Target: a mean nearest-neighbour distance of 2.409 Å for MoSnS4 (Cmmm), within 0.001 Å, reached by adjusting the pressure. Each run is an r2SCAN calculation in VASP 6.6.1. Runs are restricted to the settings 0, 1, 2 and 3 GPa.

First, 0 GPa is tried, giving 2.425 Å. The value so far is too high. Since pressure usually brings the atoms closer together, 1 GPa was run next. It gave 2.417 Å. A straight line through the last two runs reaches the target at about 2.0 GPa. The nearest available setting, 2 GPa, gives 2.409 Å. The target of 2.409 Å is met within the tolerance. The search is complete after three runs.